Among 9 crystals of space group R-3m, I looked for one with a mean nearest-neighbour distance of 2.5178 Å, within 0.0400 Å, calculating one at a time with revTPSS in VASP 6.6.1. The mean atomic mass was already known for every candidate, as listed below.

```json
[
  {"candidate": "NiO", "mean atomic mass (u)": 37},
  {"candidate": "CdSnAs2", "mean atomic mass (u)": 95},
  {"candidate": "K2CdSe2O6", "mean atomic mass (u)": 40},
  {"candidate": "AgSn", "mean atomic mass (u)": 113},
  {"candidate": "Bi", "mean atomic mass (u)": 209},
  {"candidate": "NiRh", "mean atomic mass (u)": 81},
  {"candidate": "CdSiN2", "mean atomic mass (u)": 42},
  {"candidate": "Si3Sn", "mean atomic mass (u)": 51},
  {"candidate": "MgCN2", "mean atomic mass (u)": 16}
]
```

For crystals of space group R-3m, previous results suggest that the mean atomic mass and the mean nearest-neighbour distance mostly rise together. Candidates with a higher mean atomic mass should therefore have a larger mean nearest-neighbour distance, and I chose on that basis.

First up was K2CdSe2O6, with a result of 1.9813 Å. The value was below the target. Going to a higher mean atomic mass meant CdSnAs2, at 95 u, which gave 2.8181 Å. Drawing a straight line through the last two points suggests a mean atomic mass of roughly 75 u. The closest remaining candidate is NiRh, at 81 u, which gave 2.5659 Å. That is too high, so the next candidate needed a lower mean atomic mass: Si3Sn, with 51 u. It gave 2.5304 Å. Since this is within the tolerance, this crystal is the answer, found after four runs.